At which pressure does the change in volume per atom of Si2GeN4 (Pm) come to -0.641 %, within 0.100 %? I used PET-OMAD-S calculations in UPET to find out. My runs can be set up at 1.5, 3, 4.5 and 6 GPa and nowhere else.

The first run, at 3 GPa, gives -1.343 %. Too low, but from one run alone I could not tell which way to move. A second run at 1.5 GPa gives -0.682 %. That result lies close enough to the target of -0.641 %, and the search stops after two runs.